## The ionisation energy of films with (100) faces: a search for a given value

Among 13 films with (100) faces, a crystal with an ionisation energy of 6.90 eV, within 0.20 eV, was sought. Candidates were calculated one after another with PBEsol in Quantum ESPRESSO 7.5. Before the search, the mean nearest-neighbour distance of every candidate was available from earlier work, and these values were tabulated as follows.

```
candidate       crystal structure    film  mean nearest-neighbour distance (Å)
BaLiTeF(100)               P4/nmm   6.7 Å                                2.590
Al2GaAsP2(100)               Imm2  11.7 Å                                2.359
ZrO2(100)                P4_2/nmc   5.4 Å                                2.061
AlInO3(100)                  C2/m   6.3 Å                                1.855
LaTeF(100)                 P4/nmm   6.4 Å                                2.720
TiO2(100)                  rutile  11.5 Å                                1.874
HfTiO4(100)                    C2   9.7 Å                                1.882
LiMnPO4(100)                  I-4   7.2 Å                                1.653
YSc4N5(100)                  C2/m  13.9 Å                                2.139
NaN3(100)                    C2/m  17.7 Å                                1.503
GaAlN2(100)                 P-4m2   7.9 Å                                1.872
ZrHfO4(100)                 I-4m2   8.0 Å                                1.990
SiO2(100)                  rutile  18.9 Å                                1.752
```

In selecting candidates, I relied on the trend found earlier for films with (100) faces: those with a larger mean nearest-neighbour distance mostly showed a lower ionisation energy.

Starting with SiO2(100), the ionisation energy was found to be 8.49 eV.

As the result lay above the target, YSc4N5(100) was taken next for its larger mean nearest-neighbour distance of 2.139 Å, and it gave 3.85 eV.

A straight line through the last two results placed the target at a mean nearest-neighbour distance of about 1.885 Å. Of the remaining candidates, HfTiO4(100) came nearest, with 1.882 Å, and gave 7.66 eV.

Based on a linear estimate from the last two results, the target corresponded to a mean nearest-neighbour distance of about 1.933 Å. Next came ZrHfO4(100), the nearest remaining candidate (1.990 Å), which gave 6.76 eV.

It was thus the crystal the search had aimed at, and no further candidates were examined.